### How the mean nearest-neighbour distance of SnPb (F222) responds to biaxial strain in the (100) plane

This search looks for the biaxial strain in the (100) plane that brings the mean nearest-neighbour distance of SnPb (F222) to 3.0934 Å. A deviation of up to 0.0020 Å is accepted. All runs use PBEsol in Quantum ESPRESSO. Only the settings -1, -0.5, 0, +0.5 and +1 % were available for the runs.

A first calculation at −1 % returns 3.0672 Å.

The result so far is too low. It is known that stretching a crystal usually moves its atoms apart. The next run therefore uses −0.5 %. It gives 3.0806 Å.

The last two runs suggest, on a straight line, a setting of about −0.02 %. The closest available choice is 0 %, which gives 3.0933 Å.

The tolerance is met, and the search stops after three runs.